Target: a mean nearest-neighbour distance of 1.980 Å ± 0.001 Å for NbVO4 (Cmmm). Setting varied: strain along [010] under uniaxial stress. Method: PBEsol, run in Quantum ESPRESSO 7.5. Only the settings -2, -1, 0, +1 and +2 % are available for runs.

A first run at +1 % yields 1.974 Å.

So far the value is too low, and stretching a crystal usually moves its atoms apart. Hence the next run uses +2 %. Result: 1.979 Å. The result is close enough to 1.980 Å, and the search is complete after two runs.